## Selecting one of the point defects in crystals that contain selenium by its change in volume per atom

A change in volume per atom of 2.48 %, within 0.40 %, is sought among 10 point defects in crystals that contain selenium. Candidates are calculated one after another with optB88-vdW in CP2K.

The following table shows the distance to the site's neighbours for each candidate, taken from earlier calculations.

```
candidate  crystal structure                      defect  mean distance to neighbours (Å)
HfPtTeSe3                 Pm                     16.7% I                            2.919
SnSe2              CdI2 type  Rh-doped, cell of 27 atoms                            2.553
WMoTeSe3                  Cm  Sb-doped, cell of 24 atoms                            2.803
Cd6Se5S                   Cm                      20% Cl                            2.799
Hf2SeS3                 P3m1  In-doped, cell of 24 atoms                            2.643
HfTiSe4                P-3m1                      25% Cl                            2.642
Se5S                      P1                    6.67% Sb                            2.696
NbSe2              CdI2 type                      25% Bi                            2.855
Pt4Se7S                   Pm                    14.3% As                            2.547
ZrSnSe2S2               P2/m                     12.5% P                            2.646
```

Earlier results for point defects in crystals that contain selenium suggest a rule. A larger distance to the site's neighbours mostly comes with a larger change in volume per atom. Candidates were chosen with this in mind. The first calculation, for Rh-doped SnSe2, gives -3.85 %. This falls short of the target. Cd6Se5S with 20% Cl is chosen next, since its distance to the site's neighbours of 2.799 Å is larger. The result is 2.66 %. This is the crystal that was looked for. No further crystals were checked.